The shear strain between [11-20] and [1-100] is varied until the minimum direct gap of SiC (P6_3mc), calculated with GLLB-SC in GPAW, lies within 0.03 eV of 4.42 eV. The crystal structures come from an earlier relaxation with PBE. Calculations are available only at 0, +2.25, +4.5 and +6.75 %.

At +2.25 %, the first run gives 4.57 eV.

The value is too high. With one run the direction is unknown, so a second is made at 0 %, giving 4.72 eV.

The last two runs, joined by a straight line, point to about +4.5 %. At +4.5 %, the nearest available setting, the value is 4.40 eV.

The search therefore ends, since the result is within the tolerance.